At which pressure does the maximum zone-centre phonon frequency without LO shift of Cu2O (Pn-3m) reach 692.3 cm⁻¹, within 7.0 cm⁻¹? Calculations with PBEsol in VASP 6.6.1 answer this. Calculations can only be carried out at the following settings: 0, 5, 10, 15 and 20 GPa.

A first run is made at 0 GPa, and it gives 654.1 cm⁻¹.

Next comes 5 GPa, which gives 693.4 cm⁻¹. It is chosen because the first run, made at the extreme setting, gave a value that was too low, so only settings on the opposite side are left to try.

The search is therefore complete after two runs, with the result within the tolerance.